Finding the share of Si replaced by Sn at which Si3Ge3N8 (Pm) reaches a given formation energy

Our task is to locate the share of Si replaced by Sn that brings the formation energy of Si3Ge3N8 (Pm) to −0.42 eV/atom, within 0.04 eV/atom, by means of PBEsol calculations in VASP. Calculations are available only at the following settings: 0, 33.3, 66.7 and 100 %.

Starting at 100 %, we obtain 0.04 eV/atom.

The first run was made at the extreme setting, and the value obtained is too high. Only settings on one side remain, so 33.3 % is taken next. It gives −0.42 eV/atom.

The result is within the tolerance, so the target of −0.42 eV/atom is met and no further runs are needed.